For Ni2HN (P-4m2), runs with PBEsol in VASP search for the pressure that brings the lattice parameter c to 4.69 Å, within 0.01 Å. Sampling is restricted to 0, 4, 8 and 16 GPa, with nothing in between.

The search begins at 8 GPa, with a result of 4.65 Å. The value so far is too low. Since pressure usually shortens the lattice parameters, the next run moves to 4 GPa, which gives 4.67 Å. By a linear estimate, the target lies at about 0.0 GPa. Running at the nearest setting, 0 GPa, yields 4.69 Å. This falls within the tolerance, so the search for 4.69 Å ends with three runs.